### SnBi (rock salt): the strain along [110] under uniaxial stress required for a prescribed volume per atom

To determine at which strain along [110] under uniaxial stress the volume per atom of SnBi (rock salt) comes to 33.32 Å³ (within 0.01 Å³), we performed a series of RPBE calculations with VASP. Runs can be carried out only at -1, 0, +1 and +2 %, with no intermediate settings.

Starting at 0 %, we obtain 33.21 Å³.

It is known that stretching a crystal usually gives it more volume. As the value reached so far is too low, the search moves to the side this points to, where +2 % gives 33.32 Å³.

With this result inside the tolerance, the search stops, having taken two runs in total.